We seek, among 13 films that contain oxygen, a crystal with an ionisation energy of 6.62 eV to within 0.10 eV. Each candidate is calculated in turn with PBE, using VASP. The geometries on which these values rest were obtained earlier by relaxation with PBEsol. Previous calculations have already established the band gap of the candidates, and these values are listed here.

| candidate | crystal structure | film | band gap (eV) |
|---|---|---|---|
| Al2O3(100) | C2/m | 17.2 Å | 4.31 |
| HfO2(100) | Pca2_1 | 10.4 Å | 4.12 |
| CdSnO3(11-20) | R-3 | 5.5 Å | 1.40 |
| AlInCu2O4(010) | C2/m | 7.6 Å | 0.31 |
| Sb2PClO(100) | P4/nmm | 3.9 Å | 0.77 |
| LiAlO2(001) | P4_12_12 | 9.4 Å | 3.87 |
| Ti2CO2(100) | I-4m2 | 9.8 Å | 0.19 |
| Al4GeO8(001) | C2/m | 15.1 Å | 2.05 |
| ScPO4(110) | I4_1/amd | 7.0 Å | 4.19 |
| Ge3Sn3S4O8(001) | – | 8 Å, S at the surface | 0.51 |
| ZrHfO4(010) | Pc | 5.2 Å | 3.95 |
| ZrGeO4(001) | I4_1/a | 7.9 Å | 3.95 |
| SiO2(010) | Pna2_1 | 7.1 Å | 3.64 |

Among films that contain oxygen, a larger band gap has mostly gone together with a higher ionisation energy in earlier results. The search makes use of this tendency.

The search starts with ZrHfO4(010), and the result is 7.29 eV. As the last result is too high, we move to SiO2(010), whose band gap is smaller at 3.64 eV, and obtain 7.97 eV. Contrary to the rule of thumb, SiO2(010) takes the result further from the target, which shows that the band gap is not the only factor at work. We continue the search all the same. To bring the result down, a crystal with a smaller band gap is chosen, namely CdSnO3(11-20) at 1.40 eV, and it yields 6.66 eV. With this value inside the tolerance, the crystal in question has been found.